## Finding the strain along [010] under uniaxial stress that gives Mg4TeS3 (Pm) a set minimum direct gap

We look for the strain along [010] under uniaxial stress that brings the minimum direct gap of Mg4TeS3 (Pm) to 2.09 eV, to within 0.01 eV, with PBEsol calculations run in the unnamed plane-wave code. Runs can be done only at 0, +0.75, +1.5 and +2.25 %.

At 0 %, the first result is 2.04 eV. The first run used an end setting of the range and its result was too low, so only settings on one side remain. The next is +1.5 %, which gives 2.14 eV.

A linear estimate based on the last two runs gives about +0.75 %. The closest setting available is +0.75 %, with 2.09 eV. The result is close enough to 2.09 eV, and the search ends here.